The question here is which of 15 films that contain sulfur has an ionisation energy of 5.66 eV, within 0.05 eV. The ionisation energy was calculated with r2SCAN in the unnamed plane-wave code, for one candidate at a time.

From earlier calculations, the band gap of each candidate is known. We list these values here.

| candidate | crystal structure | film | band gap (eV) |
|---|---|---|---|
| Cd3SeS2(100) | Imm2 | 8.4 Å | 1.99 |
| CuSiAsS(11-20) | R3m | 3.8 Å | 1.47 |
| Cd5SeS4(11-20) | R3m | 8.5 Å | 2.02 |
| Zn2Cd3Se2S3(11-20) | R3m | 8.1 Å | 2.14 |
| Ag2SO3(001) | P2_1/c | 9.4 Å | 2.92 |
| CuSbS2(100) | Pnma | 9.0 Å | 0.38 |
| Ag2GeTeS2(100) | Imm2 | 8.3 Å | 1.31 |
| BeAg2SnS4(100) | I-4 | 11.3 Å | 1.72 |
| Cu2GeTeS2(100) | Imm2 | 7.8 Å | 0.53 |
| Li3AlGa2Se3S3(010) | Cm | 11.0 Å | 2.54 |
| Al2S3(10-10) | R-3c | 7.0 Å | 3.04 |
| Zn4SeS3(11-20) | P3m1 | 7.7 Å | 3.06 |
| Zn7Al7Sb2P5S7(11-20) | – | 13 Å, Sb at the surface | 1.91 |
| InCdSbS(11-20) | R3m | 6.6 Å | 1.45 |
| Pb2SeS(110) | P2/m | 11.0 Å | 0.99 |

Among films that contain sulfur, a larger band gap mostly goes with a higher ionisation energy, according to earlier results. This guides which candidate to try next.

We started with InCdSbS(11-20), which gives 5.33 eV.

This is below the target, so we turned to Cd5SeS4(11-20), whose band gap of 2.02 eV is larger. Its result is 6.20 eV.

A straight line through the last two results puts the target at a band gap of about 1.67 eV. Of the candidates left, BeAg2SnS4(100) comes nearest (1.72 eV), and it gives 5.68 eV.

This crystal is the one we were looking for, and the search ends here.